This section shows how to search a set of 11 films that contain iron for a maximum atomic spin moment of 2.79 μB, within 0.04 μB. The maximum atomic spin moment of each candidate is calculated in turn with LDA in CP2K 2026.2. Before these calculations were made, the structures were relaxed with PBEsol. The table below lists the density of states near the Fermi level of each candidate, as known from earlier calculations.

| candidate | crystal structure | film | DOS within 0.2 eV of the Fermi level (states/eV per atom) |
|---|---|---|---|
| MnFe2Ni3(001) | P2/m | 6.1 Å | 1.05 |
| Fe2MoB4(001) | Immm | 6.3 Å | 0.57 |
| NaFe2Sb2(100) | I4/mmm | 3.5 Å | 0.56 |
| FeB(001) | Pnma | 4.0 Å | 0.38 |
| MnFe(110) | CsCl type | 3.9 Å | 1.72 |
| Fe2B(101) | I4/mcm | 8.0 Å | 0.79 |
| FeNi(100) | C2/m | 4.1 Å | 1.18 |
| Fe2Co(001) | Fmmm | 5.9 Å | 0.97 |
| FeNi3(111) | Cu3Au type | 4.0 Å | 1.22 |
| GaFe3(110) | Fm-3m | 4.0 Å | 1.02 |
| FeGe(001) | P2_13 | 4.6 Å | 0.86 |

Among films that contain iron, a higher density of states near the Fermi level has mostly gone together with a larger maximum atomic spin moment in earlier results. This helps us decide which candidate to try next.

To begin with, we calculate FeGe(001) and find a maximum atomic spin moment of 2.29 μB. We are below the target, so we look for a higher density of states near the Fermi level. The choice falls on FeNi3(111), with 1.22 states/eV per atom, which gives 3.01 μB. Assuming a straight line through the two most recent points, the target should correspond to a density of states near the Fermi level of about 1.11 states/eV per atom. We therefore calculate MnFe2Ni3(001), whose density of states near the Fermi level of 1.05 states/eV per atom is closest, and obtain 3.20 μB. Against our expectation, MnFe2Ni3(001) takes us further from the target. Evidently the density of states near the Fermi level does not determine the result on its own. Since the value is too high, the next candidate should have a lower density of states near the Fermi level. We take Fe2Co(001) (0.97 states/eV per atom) and find 2.78 μB. This crystal therefore meets the target of 2.79 μB, and the search is complete. It took four runs.